Finding the strain along [0001] under uniaxial stress that gives GaS (R3m) a chosen minimum direct gap

The task is to find the strain along [0001] under uniaxial stress at which GaS (R3m) has a minimum direct gap of 1.728 eV, within 0.010 eV. The calculations are carried out with PBE in GPAW. The crystal structures had been relaxed with PBE+D3(BJ) before these calculations were carried out. Calculations are possible at 0, +1.2, +2.4 and +3.6 %, but not at any setting in between.

Starting at 0 %, we obtain 1.639 eV. At the extreme setting the value is too low. With no setting further out to try, the search has to continue on the opposite side, and +2.4 % is the next candidate. Its result is 1.808 eV. A linear estimate from the last two runs puts the target at about +1.3 %. The nearest setting we can use is +1.2 %, giving 1.726 eV. This result is close enough to the target, so no further runs are needed.